The task is to identify which of 11 crystals that contain tantalum has a longitudinal speed of sound within 0.1 km/s of 8.9 km/s, calculating the longitudinal speed of sound with PBEsol in Quantum ESPRESSO 7.5 for one candidate at a time.

The mean atomic mass of each candidate is already known and listed below.

| candidate | structure | mean atomic mass (u) |
|---|---|---|
| TaAlPt | half-Heusler | 134.34 |
| MgTaVO6 | Cm | 39.13 |
| TiTaMo2 | Heusler | 105.18 |
| Ta2VB6 | R-3m | 53.08 |
| TaNbN2 | P-6m2 | 75.47 |
| HfTaC2 | P4/mmm | 95.87 |
| TaGaPt | half-Heusler | 148.58 |
| TaCo2Ag | P4/mmm | 101.67 |
| TaAl | Cmmm | 103.97 |
| TaMo | P4/nmm | 138.45 |
| TaV2B6 | R-3m | 38.63 |

The search draws on a trend seen earlier for crystals that contain tantalum: a higher mean atomic mass mostly comes with a lower longitudinal speed of sound.

For Ta2VB6, the first candidate, the longitudinal speed of sound comes out at 7.7 km/s. Below target, so the search moves to TaV2B6, with a lower mean atomic mass (38.63 u), and obtains 8.9 km/s. This value matches the target of 8.9 km/s within the tolerance, so the search ends with this crystal.